The aim is to find the thickness of a film with (10-10) faces at which the band gap of ZnSe (wurtzite) reaches 3.289 eV, within 0.030 eV. This is determined by calculations with HSE06@PBE in GPAW. The crystal structures used here had previously been relaxed with PBEsol. No settings other than 3.4, 6.9, 10.3 and 13.8 Å are accessible in the calculations.

Starting at 13.8 Å gave 2.645 eV. A value that was too low was obtained with the first run, which used an extreme setting. Settings on one side only are left to be tried. 10.3 Å was run next and yielded 2.725 eV. This moved towards the target without reaching it. Continuing in the same direction, 6.9 Å gave 2.861 eV. Since the target was approached but not reached, the setting was taken further to 3.4 Å, where 3.296 eV was obtained. The required value of 3.289 eV is reproduced within the tolerance. No further settings were tried.